**Setting the in-plane stress of Co4Si3Ge (R3) by biaxial strain in the (0001) plane**

Target: an in-plane stress of -3.429 GPa ± 0.600 GPa for Co4Si3Ge (R3). Setting varied: biaxial strain in the (0001) plane. Method: r2SCAN in VASP 6.6.1. Runs are available only at -1.5, -0.75, +0.75 and +1.5 %.

We begin at -1.5 % and obtain -6.664 GPa. The result so far is too low. Since more stretching needs more tensile stress, the next run uses -0.75 %, which gives -3.239 GPa. The value falls inside the tolerance, and the search ends here.